We search 13 crystals that contain gallium for a band gap of 3.3 eV within 0.1 eV. The band gap of each candidate is calculated separately with PBE in SIESTA.

Below, each candidate is listed with its known mean atomic mass.

| candidate | structure | mean atomic mass (u) |
|---|---|---|
| AlGaAg2S4 | I-4 | 55 |
| SrScGaO4 | I4mm | 38 |
| GaIn2N3 | Cc | 57 |
| AlGaIn2Se6 | P-6m2 | 80 |
| Li2Mg4GaAg | P4/mmm | 36 |
| GaInAs2 | P3m1 | 84 |
| MgGa2O4 | Imma | 33 |
| Ga4In4SbAs5P2 | Fmm2 | 81 |
| YGa2InN4 | Cm | 50 |
| ZrTaNbGa9 | Cm | 83 |
| AlGa3Sb4 | R3m | 90 |
| LuAl6GaO12 | R3 | 30 |
| Al2GaIn3N6 | Cm | 46 |

Among crystals that contain gallium, a higher mean atomic mass mostly goes with a smaller band gap. This is known from earlier results. We use it to choose the next candidate.

For Ga4In4SbAs5P2, the first candidate, the band gap is 0.0 eV.

The result is below the target. A lower mean atomic mass is chosen next: MgGa2O4, with 33 u, which gives 2.2 eV.

The value lies below the target. The next choice is LuAl6GaO12, with a lower mean atomic mass of 30 u. It gives 4.4 eV.

By the search rule and the results so far, the wanted crystal should have a mean atomic mass from 30 u to 33 u. Among the untried candidates, none has a mean atomic mass in this range. The search therefore ends here. The closest result is 2.2 eV, obtained for MgGa2O4.